The task is to find the share of Fe replaced by Ru at which the net spin moment per atom of MnFeAs (P-62m) reaches 1.328 μB, within 0.009 μB. We answer this with LDA calculations in SIESTA 5.4.2. The geometries come from an earlier relaxation with PBE. You can pick from 0, 33.3, 66.7 and 100 %, and no other settings are possible for the runs.

The first setting is 0 %, which gives 1.450 μB.

The first run used the setting at one end of the range, and its result was already too high. That leaves only the settings on one side, so the next run uses 33.3 %, which gives 1.398 μB.

Drawing a straight line through the last two results, the target lies near 78 %. The nearest available setting, 66.7 %, gives 1.344 μB.

The direction was right but the step was too small. Going on to 100 %, we get 1.300 μB.

The search ends without a match. The results for 66.7 % and 100 %, which sit next to each other, bracket the target of 1.328 μB, yet both miss it by more than the tolerance. 66.7 % is closer, at 1.344 μB, and a linear estimate puts the target at about 79 %.